Using r2SCAN+D4 in VASP 6.6.1, we went through 11 crystals of space group R-3m one candidate at a time, looking for one with a minimum direct gap of 2.0 eV, within 0.1 eV. We used structures that had previously been relaxed with PBE+D3(BJ). We start from the mean atomic mass, known in advance for all candidates:

| candidate | mean atomic mass (u) |
|---|---|
| Bi2Te2S | 141.04 |
| MgCl2 | 31.74 |
| Bi2SO2 | 96.40 |
| Sb2TeSe2 | 105.81 |
| GaS | 50.89 |
| MgAl2S4 | 29.50 |
| Sb2Te2Se | 115.54 |
| Sb2S3 | 67.94 |
| MgIn2Se4 | 81.40 |
| Bi2Te3 | 160.15 |
| Bi2Se3 | 130.97 |

Earlier work on crystals of space group R-3m shows that their mean atomic mass and minimum direct gap mostly move in opposite directions: a higher mean atomic mass tends to mean a smaller minimum direct gap. This informs our choice. We begin with Bi2Te2S, whose minimum direct gap comes out at 0.3 eV. The value lies below the target, so we move to Bi2SO2, whose lower mean atomic mass of 96.40 u should help. It gives 2.0 eV. The result falls within the tolerance, so this is the crystal the search was after.